Searching crystals that contain nitrogen for a wanted density

Which of 11 crystals that contain nitrogen has a density of 11.2 g/cm³, within 0.3 g/cm³? The density is calculated with SCAN in VASP, one candidate at a time. For every candidate, the mean atomic mass is already available:

```
candidate   structure  mean atomic mass (u)
Zr2TiNb2N5       R-3m                 48.62
ScAl2GaN4      P4/mmm                 28.08
Hf2TiRuN4        Pmmm                 70.24
Y2AlGaN4          I-4                 41.32
Ta4NbVN6           P3                 79.31
La2WMoN6         Pmm2                 64.17
In2PN            P3m1                 68.66
AgAu2N         P4/mmm                128.95
Sc5ZrN6          C2/m                 33.34
NaGeNO            R3m                 31.41
ZrTi2N3         P-3m1                 38.16
```

The choice is guided by earlier results for crystals that contain nitrogen, where a higher density is mostly found together with a higher mean atomic mass. The first candidate is In2PN, with a density of 5.6 g/cm³. With the value below the target, AgAu2N is chosen for its higher mean atomic mass of 128.95 u. It yields 11.1 g/cm³. Since the result lies within the tolerance, the search is over and this crystal is the one sought.